## What biaxial strain in the (0001) plane gives SiC (wurtzite) the minimum direct gap we want?

The question here is which biaxial strain in the (0001) plane brings the minimum direct gap of SiC (wurtzite) to 4.92 eV, within 0.02 eV. We answer it with TASK calculations in GPAW. The atomic positions and cell shapes come from an earlier relaxation with PBE. Results can be obtained for 0, +1, +2 and +3 % and nothing in between.

We start at +3 % and get 4.62 eV.
The opening run sat at one end of the range of settings, and its value was too low. With only one direction left to explore, we move to +2 %, which produces 4.76 eV.
A linear estimate from the last two runs points to about +0.9 %. The nearest setting we can use is +1 %, and it gives 4.91 eV.
With this result inside the tolerance, the search is complete after three runs.